We look for a crystal among 10 crystals that contain zinc whose effective electron mass is 0.09 mₑ, to within 0.01 mₑ. Each candidate is calculated in turn with PBEsol, using SIESTA. The geometries were taken from an earlier relaxation with r2SCAN.

Previous calculations have established the band gap of each candidate. These values are collected here.

| candidate | band gap (eV) |
|---|---|
| K2Zn6O7 (P4_2/mnm) | 0.81 |
| ZnCd2S3 (Imm2) | 1.36 |
| Mg4ZnCd2O7 (Cm) | 1.20 |
| Zn8Te7Se (Pmm2) | 1.13 |
| Zn3Cd3Te4SeS (Pm) | 0.33 |
| Zn3Cd3Te4Se2 (Pm) | 0.42 |
| Mg6ZnO7 (R-3m) | 3.56 |
| Zn4CdO5 (I-4m2) | 0.41 |
| Mg3Zn2Cd4Se9 (Cm) | 1.20 |
| NaZnBO3 (C2/c) | 3.07 |

The choice of candidates is guided by earlier results for crystals that contain zinc, in which a larger band gap mostly came with a larger effective electron mass. The search begins with ZnCd2S3. Its calculated effective electron mass is 0.13 mₑ. The result lies above the target. We therefore move to a smaller band gap and calculate Zn8Te7Se (1.13 eV), which yields 0.09 mₑ. This crystal therefore meets the requirement, which completes the search.